This search seeks the share of Ga replaced by Ge for which the lattice parameter a of Ga2O3 (C2/m) equals 12.424 Å within 0.008 Å. All runs are MACE-MPA-0 calculations in MACE. Only the settings 0, 8.33, 12.5 and 25 % are available for calculation.

At 8.33 %, the first run yields 12.484 Å. This value is too high. One run does not show which way to move, so a second run is made at 25 %. It gives 12.580 Å. This step went the wrong way. At 0 %, on the opposite side, the result is 12.424 Å. This is within the tolerance. The search is complete.